Which biaxial strain in the (0001) plane gives SiGe (P3m1) the volume per atom we want?

Calculations with PET-OMAD-S, run in UPET, are used here to find the biaxial strain in the (0001) plane that brings the volume per atom of SiGe (P3m1) to 20.99 Å³ within 0.04 Å³. Here the choice is restricted: a run can be set up at -0.75, 0, +0.75 and +1.5 %, but nowhere else.

The first run, at 0 %, gives 21.22 Å³. The result so far is too high, and physics points the way: stretching a crystal usually gives it more volume. Moving accordingly to −0.75 % gives 20.98 Å³.

With that, the target of 20.99 Å³ is met within the tolerance after two runs. For exactly 20.99 Å³, interpolation between the runs gives a setting of about −0.719 %.